This memo covers a search through 10 crystals that contain indium for an elastic constant C12 of 37.2 GPa, with a tolerance of 2.0 GPa. I run r2SCAN calculations in GPAW on one candidate at a time. From earlier calculations I already have the volume per atom of every candidate. They are listed here.

| candidate | volume per atom (Å³) |
|---|---|
| AlGaInAs3 (P3m1) | 24.7 |
| TiIn (P4/mmm) | 18.9 |
| Ga2InSb3 (P3m1) | 30.8 |
| InN (rock salt) | 12.6 |
| InP (rock salt) | 20.7 |
| Li2InAg (F-43m) | 17.6 |
| AlInS3 (R3c) | 19.6 |
| InP (wurtzite) | 25.7 |
| LiInGe (half-Heusler) | 21.0 |
| AlIn2As3 (I-4m2) | 26.4 |

Earlier results for crystals that contain indium show that those with a larger volume per atom mostly have a lower elastic constant C12. This relation guides the choice among the candidates. First run: LiInGe, giving 26.7 GPa. Below the target, so next comes TiIn, whose volume per atom is smaller at 18.9 Å³. It gives 61.1 GPa. From the last two runs, a straight line reaches the target at a volume per atom of about 20.4 Å³. I took InP (rock salt) (20.7 Å³), the nearest one left, and got 47.7 GPa. I stopped the search at this point. According to the results so far and the rule that guided the selection, a suitable crystal would need a volume per atom between 20.7 Å³ and 21.0 Å³. No remaining candidate on my list meets that condition. The nearest I reached was 47.7 GPa, for InP (rock salt), over three runs in total.